This search looks for the share of Ge replaced by Si that brings the volume per atom of Ge (P4_32_12) to 18.66 Å³ within 0.10 Å³. All runs use r2SCAN in GPAW. Only the settings 0, 33.3, 50, 75 and 100 % were available for the runs.

With the setting at 33.3 %, the first result is 20.05 Å³. This is too high, and one run does not show which way to go, so a second run is made at 0 %. It gives 20.96 Å³. Drawing a straight line through the last two results puts the target at about 84 %. Of the available settings, 75 % is nearest, and it gives 19.00 Å³. The last two runs, joined by a straight line, point to about 88 %. The run is made at 100 %, the nearest available setting, with a result of 18.43 Å³. None of the settings meets the tolerance. The results for 75 % and 100 %, which are neighbours, lie on either side of 18.66 Å³. Closest is 100 % with 18.43 Å³, and linear interpolation between the two places the target near 90 %.